This search goes through 13 films with (11-20) faces to find one with an ionisation energy of 5.144 eV within 0.080 eV. Candidates are calculated one by one using PBEsol+D3(BJ) in GPAW 26.7.0. Before running these calculations, we relaxed all structures with PBE.

For each candidate, the band gap is known from previous calculations:

\begin{tabular}{lrrr}
\hline
candidate & crystal structure & film & band gap (eV) \\
\hline
In2AsP(11-20) & R3m & 8.6 Å & 0.96 \\
Cd3TeSeS(11-20) & P3m1 & 8.8 Å & 1.29 \\
Cs2HF(11-20) & R-3m & 8.8 Å & 2.40 \\
AlP(11-20) & wurtzite & 7.8 Å & 1.86 \\
MgZnSeS(11-20) & P3m1 & 8.1 Å & 2.52 \\
CaAl2Ge2(11-20) & P-3m1 & 8.4 Å & 0.36 \\
InAuTeSe(11-20) & R3m & 9.1 Å & 0.68 \\
CdSe(11-20) & NiAs type & 10.2 Å & 0.68 \\
GaInSbAs(11-20) & R3m & 6.6 Å & 0.34 \\
GaAlN2(11-20) & P3m1 & 6.3 Å & 2.19 \\
Sb(11-20) & R-3m & 6.6 Å & 0.33 \\
HgGeAsN(11-20) & P3m1 & 3.9 Å & 1.61 \\
In2SbAs(11-20) & P3m1 & 9.0 Å & 0.86 \\
\hline
\end{tabular}

Among films with (11-20) faces, a larger band gap mostly goes with a higher ionisation energy, according to earlier results. That helps us decide which candidate to try.

1. For AlP(11-20), the first crystal we try, the result is 5.875 eV.
2. That is too high, so we move to a crystal with a smaller band gap: Cd3TeSeS(11-20), at 1.29 eV. It gives 5.637 eV.
3. We are above the target. The next crystal, In2SbAs(11-20), has a smaller band gap (0.86 eV) and gives 4.944 eV.
4. A linear estimate from the last two results points to a band gap of roughly 0.98 eV. The closest candidate left is In2AsP(11-20), at 0.96 eV, which gives 5.098 eV.

With this result, the crystal we were after has been found.